Using vdW-DF-cx in SIESTA 5.4.2, candidates from 8 crystals of space group P4/mmm are calculated in turn to find a maximum zone-centre phonon frequency without LO shift of 186.30 cm⁻¹, within 20.00 cm⁻¹.

Known volume per atom of the candidates, taken from earlier calculations:

| candidate | volume per atom (Å³) |
|---|---|
| MgZnO2 | 9.77 |
| GaSnTe2 | 29.37 |
| YPbPTe | 28.17 |
| InSnTe2 | 31.42 |
| ZrNbCN | 11.62 |
| KLaSn2O6 | 13.85 |
| CoNi | 10.48 |
| VGa | 13.77 |

Among crystals of space group P4/mmm, a larger volume per atom has mostly gone with a lower maximum zone-centre phonon frequency without LO shift in earlier results, so that guides which candidate to try.

CoNi is calculated first and gives 317.06 cm⁻¹. That is too high, so the next candidate should have a larger volume per atom: KLaSn2O6, with 13.85 Å³, which gives 725.83 cm⁻¹. The result for KLaSn2O6 moved away from the target, against the rule of thumb, so the volume per atom is not all that counts. The search goes on. Since the value is too high, GaSnTe2 is tried next for its larger volume per atom of 29.37 Å³. It gives 101.97 cm⁻¹. The last two results give a linear estimate of about 27.27 Å³ for the volume per atom. Among the remaining crystals YPbPTe is closest, at 28.17 Å³. It gives 177.25 cm⁻¹. That matches the target of 186.30 cm⁻¹ within the tolerance. Search done after four runs.